# The biaxial strain in the (100) plane at which NbAlRu2 (P4/mmm) reaches a target density

We searched for the biaxial strain in the (100) plane at which the density of NbAlRu2 (P4/mmm) equals 9.186 g/cm³ to within 0.008 g/cm³. All runs used r2SCAN as implemented in GPAW. The accessible settings are restricted to -1.5, -1, -0.5 and 0 %.

The initial run at -1.5 % resulted in 9.304 g/cm³.

So far the result is too high. It is known that stretching a crystal usually lowers its density. The search therefore moves to -0.5 %. There the value is 9.191 g/cm³.

This lies within the tolerance of the target value. No further runs are needed.